Selecting from crystals of four elements a crystal with a required minimum direct gap

Which of 11 crystals of four elements has a minimum direct gap of 2.9 eV, within 0.1 eV? To find out, the minimum direct gap was calculated for one candidate after another with PBE in VASP 6.6.1. The following table shows the mean nearest-neighbour distance of each candidate, which was obtained in earlier calculations.

```
candidate           mean nearest-neighbour distance (Å)
La2TiSnO6 (R-3)                                   2.116
BaNbAsO6 (P312)                                   1.986
Al2Ga2AsP3 (Fmm2)                                 2.394
Li2NbSbO6 (Amm2)                                  1.915
ScGaInAs3 (P3m1)                                  2.582
Y2ScInN4 (I4/mmm)                                 2.333
Cs2HfWCl6 (P-3m1)                                 2.764
Sr3CdPtO6 (R-3c)                                  2.228
HfSiGe2O8 (C222)                                  1.876
LaTaPb2O6 (Amm2)                                  2.091
Cs2Zn3SN2 (P6/mmm)                                2.489
```

The choice of candidates was guided by earlier results for crystals of four elements, in which a larger mean nearest-neighbour distance is mostly accompanied by a smaller minimum direct gap.

The first candidate is Sr3CdPtO6, and its minimum direct gap comes out as 2.2 eV. The value is below the target, so the next candidate has a smaller mean nearest-neighbour distance. This is BaNbAsO6 (1.986 Å), which gives 2.0 eV. The result for BaNbAsO6 moved away from the target, against the rule of thumb, so the mean nearest-neighbour distance is clearly not all that matters. The search continues below. Since the result is too low, I moved to HfSiGe2O8, whose mean nearest-neighbour distance is smaller at 1.876 Å, and this gives 2.9 eV. This lies close enough to the target of 2.9 eV, so the search ended with this crystal after three runs.